### Tuning the mean nearest-neighbour distance of Hg2ICl (I4mm) by strain along [110] under uniaxial stress

Goal: find the strain along [110] under uniaxial stress that brings the mean nearest-neighbour distance of Hg2ICl (I4mm) to 2.581 Å within 0.001 Å, using SevenNet-0+D3(BJ) calculations in SevenNet 0.13.0. My runs are limited to 0, +1, +2 and +3 %.

Starting point: 0 %, with a result of 2.585 Å.

The first run was at the end of the setting range, and its value was too high. With only one direction left, I moved to +2 %, which gave 2.579 Å.

The straight line through the last two results meets the target at about +1.3 %. At +1 %, the closest setting, the result is 2.582 Å.

That meets the target within tolerance. I ended the search after three runs.